**LaScSi2O7 (C2): density as a function of pressure**

For LaScSi2O7 (C2), the pressure was sought at which the density equalled 4.432 g/cm³ to within 0.030 g/cm³. The density was calculated with PBE using GPAW. The calculations were restricted to 0, 4, 8, 12 and 16 GPa, and no other settings were available.

Starting at 0 GPa, the calculation gave a value of 4.047 g/cm³. The current value was too low, and because pressure raises the density, the search turned to the side this implied. At 4 GPa the result was 4.171 g/cm³.

A linear estimate from the last two runs placed the target near 12.4 GPa. The run was made at the closest available setting, 12 GPa, and gave 4.428 g/cm³. This value satisfied the tolerance set for the target, and the search finished after three runs in total.

All runs from the preceding account are collected in the table below, in chronological order.

| pressure (GPa) | density (g/cm³) |
|---|---|
| 0 | 4.047 |
| 4 | 4.171 |
| 12 | 4.428 |